**Finding the share of Pd replaced by Pt that gives Pd2SiGe (Pmn2_1) a chosen lattice parameter a**

For Pd2SiGe (Pmn2_1), we want the share of Pd replaced by Pt that gives a lattice parameter a of 3.5691 Å within 0.0100 Å. Calculations with MACE-MPA-0 in MACE 0.3.16 settle this. Keep in mind that runs can be done only at 0, 25, 50, 75 and 100 %.

At 25 %, the first result is 3.4937 Å.

The result lies too low. A single run shows no direction, so we add one at 75 %, giving 3.6096 Å.

From the last two runs, a linear estimate places the target at about 58 %. At 50 %, the nearest available setting, we obtain 3.5628 Å.

The result lies within the tolerance, and the search is done after three runs.